Screening crystals of three elements for a target minimum direct gap

Target: a minimum direct gap of 1.359 eV, within 0.100 eV. Candidates: 12 crystals of three elements. Method: SCAN in VASP, one candidate at a time. The crystal structures were relaxed with r2SCAN before these calculations.

Candidates and their known mean atomic mass:

| candidate | structure | mean atomic mass (u) |
|---|---|---|
| K2SnAs2 | Ibam | 69.35 |
| Cs3HF2 | Immm | 72.96 |
| Na2MoO4 | spinel | 29.42 |
| Zr3HfO8 | Amm2 | 48.35 |
| K2PtBr6 | Fm-3m | 83.63 |
| SiGeO4 | Cmmm | 27.45 |
| Rb2PdBr6 | Fm-3m | 84.09 |
| SnSiO4 | P-3m1 | 35.13 |
| Hf2N2O | C2/c | 80.20 |
| YAsO4 | I4_1/amd | 37.97 |
| Rb2PtCl6 | Fm-3m | 64.30 |
| LuBO3 | R-3c | 46.76 |

The choice follows a trend seen in earlier results for crystals of three elements. When the mean atomic mass is higher, the minimum direct gap is mostly smaller.

The search begins with Zr3HfO8, which gives 4.762 eV.

Too high. We pick a candidate with a higher mean atomic mass, Rb2PdBr6 (84.09 u). The result is 0.775 eV.

By a straight line through the last two points, the target lies at a mean atomic mass near 78.85 u. We pick Hf2N2O, with 80.20 u. It gives 2.494 eV.

A straight line through the last two results points to a mean atomic mass of about 82.77 u. So K2PtBr6, with 83.63 u, is next. This gives 1.422 eV.

This crystal meets the target of 1.359 eV. The search ends here.